Our task is to locate the share of Hf replaced by Ta that brings the density of HfC (zinc blende) to 10.31 g/cm³, within 0.07 g/cm³, by means of PET-MAD-S 1.6 calculations in UPET 0.3.1. The search is restricted to the settings at which runs can be performed, namely 0, 25, 50, 75 and 100 %.

At 0 %, the initial run gives 9.98 g/cm³. The first run was placed at one end of the range of settings, and its result came out too low. Only settings on one side are left to try, so the search moves to 25 %, which gives 10.33 g/cm³. This lies within the tolerance of the target, and the search ends here after two runs.